Among 9 crystals of four elements, the aim is to find one whose longitudinal speed of sound equals 3.6 km/s to within 0.1 km/s. Candidates are calculated one after another with PBE+D3(BJ) in SIESTA.

The table below lists the volume per atom of every candidate, taken from earlier calculations.

| candidate | structure | volume per atom (Å³) |
|---|---|---|
| KSr2AsBr2 | P-6m2 | 33.5 |
| KAgGeF6 | F-43m | 17.4 |
| Ga4SbAsP2 | P-42m | 23.4 |
| KAgSnF6 | F-43m | 19.3 |
| RbLuAsI | R3m | 33.2 |
| KAgSiF6 | F-43m | 16.0 |
| CsSnI2Cl | Pmmm | 41.6 |
| MgZn3Te2S2 | P3m1 | 25.1 |
| ZnCdHgS3 | P3m1 | 23.8 |

Among crystals of four elements, a larger volume per atom mostly goes with a smaller value of longitudinal speed of sound, according to earlier results. The search makes use of this.

For Ga4SbAsP2, the first candidate, the calculation gives 5.1 km/s.

This result is too high, so the next candidate has a larger volume per atom: CsSnI2Cl, with 41.6 Å³. It gives 2.7 km/s.

A straight line through the last two results places the target at a volume per atom of about 34.8 Å³. Of the remaining candidates, KSr2AsBr2 comes closest with 33.5 Å³, and it gives 3.5 km/s.

This crystal fulfils the condition, which concludes the search.